This part of the report searches for the strain along [100] under uniaxial stress that gives Ti2RuMo2 (I4/mmm) a mean nearest-neighbour distance of 2.6375 Å, within 0.0010 Å, based on calculations with PBEsol in VASP. Only the settings -2.4, -1.2, 0, +1.2 and +2.4 % were available for the runs.

Starting at +2.4 %, the calculation returns 2.6568 Å. It is known that stretching a crystal usually moves its atoms apart. As the current value was too high, this pointed towards +1.2 %, and that run returned 2.6509 Å. According to a straight line through the last two points, the target lies at about -1.5 %. The nearest setting that can be used is -1.2 %, which gives 2.6397 Å. Because the last step was in the right direction but too small, -2.4 % was tried next, further along, and it gives 2.6346 Å. Neither -2.4 % nor -1.2 % meets the tolerance, although the target of 2.6375 Å lies between their results and the two settings are neighbours. The closest result is 2.6397 Å, from -1.2 %. Drawing a straight line between both results gives about -1.7 % for the target.